## Finding the biaxial strain in the (001) plane that gives Al3Ga3SbAs5 (Cm) a chosen density

We want to know the biaxial strain in the (001) plane at which Al3Ga3SbAs5 (Cm) has a density of 4.50 g/cm³, to within 0.01 g/cm³. The runs below were done with r2SCAN in VASP. Results can be looked up for the settings -1, 0, +1 and +2 %, but not for any intermediate setting.

At 0 %, the first run gives 4.57 g/cm³.
The value so far is too high. Since stretching a crystal usually lowers its density, the next run moves to +1 %, which gives 4.50 g/cm³.
This meets the target within the tolerance. In total the search took two runs.